A formation energy of -1.300 eV/atom, within 0.060 eV/atom, is the target for a search among 13 crystals of three elements. The calculations use SevenNet-0 in SevenNet, one candidate after another.

The following table lists the mean nearest-neighbour distance for every candidate, taken from earlier calculations.

```
candidate	structure	mean nearest-neighbour distance (Å)
ZrTi5N6	C2/m	2.12
SiGe2Sn	P3m1	2.52
SnSb2O6	R3	2.05
NbMoN2	Pmm2	2.21
Ni3Sn2Sb2	C2/m	2.62
AlGaS3	C2/m	2.32
NiRuSi4	P4/mmm	2.39
ZrCo2Si6	I4/mmm	2.37
AlIn2As3	Cm	2.58
LaAl3Hg	I4mm	2.79
LuAl3O6	R3	1.91
TaRh6Mo	P-6m2	2.72
NbSbO4	P4/mmm	2.20
```

For crystals of three elements, earlier results link a larger mean nearest-neighbour distance to a higher formation energy in most cases. The choice of the next candidate follows this trend.

The first candidate is AlIn2As3, with a formation energy of -0.307 eV/atom.

To lower the result, a crystal with a smaller mean nearest-neighbour distance is taken: NbMoN2 (2.21 Å). Its result is -0.636 eV/atom.

Too high, so the search moves to a smaller mean nearest-neighbour distance. The choice is SnSb2O6, with 2.05 Å, which gives -1.300 eV/atom.

This crystal meets the target of -1.300 eV/atom within the tolerance and is the one that was looked for.